Screening crystals that contain barium for a particular formation energy

Here, 12 crystals that contain barium are candidates for a formation energy of -1.65 eV/atom, with a tolerance of 0.10 eV/atom. Their formation energies are calculated singly with PBEsol, run in GPAW 26.7.0, until one fits.

Each candidate's mean atomic mass is known from the outset and appears in the table below.

| candidate | structure | mean atomic mass (u) |
|---|---|---|
| BaCaO2 | P-6m2 | 52.4 |
| BaGaSn4 | P3m1 | 113.6 |
| BaMgBiCl | P4/nmm | 101.5 |
| Ba2Hf2SiCl5 | Immm | 83.7 |
| BaTiSe3 | Amm2 | 84.4 |
| Ba2HfTiO6 | Fm-3m | 59.7 |
| BaO | NiAs type | 76.7 |
| BaF2 | Pnma | 58.4 |
| BaSc2ZrO6 | R32 | 41.4 |
| Ba2ZrHfSe6 | P-3m1 | 101.8 |
| BaAg2Se2 | I4/mmm | 102.2 |
| Ba2Cu2SbP | P-6m2 | 92.4 |

Previous results for crystals that contain barium reveal that the mean atomic mass and the formation energy tend to rise together, those with a higher mean atomic mass mostly having a higher formation energy. This helps to narrow the search.

The search starts with Ba2HfTiO6, which gives -3.29 eV/atom.

Too low, then. Moving to a higher mean atomic mass leads to Ba2Cu2SbP (92.4 u), for which the calculation returns -0.70 eV/atom.

The target should lie near a mean atomic mass of 80.4 u, by a straight line through the last two results. Ba2Hf2SiCl5 has 83.7 u, the nearest value left. The calculation gives -1.60 eV/atom.

The result identifies this crystal as the one sought, which concludes the search.